We want the biaxial strain in the (110) plane at which ZrHfTiSiO8 (I-4m2) has a minimum direct gap of 4.93 eV, give or take 0.01 eV. I used HSE03 in VASP to find it. The geometries come from an earlier relaxation with PBE. That is not the method behind the values here. The settings available to me are -1, 0, +1 and +2 %, and nothing in between.

The first run, at +1 %, gives 5.01 eV.

That lies above the target. A second run at −1 % was needed to find the direction. It gives 5.17 eV.

A straight line through the last two runs reaches the target at about +2.0 %. The nearest available setting is +2 %, which gives 4.93 eV.

This one is within the tolerance. The search is finished.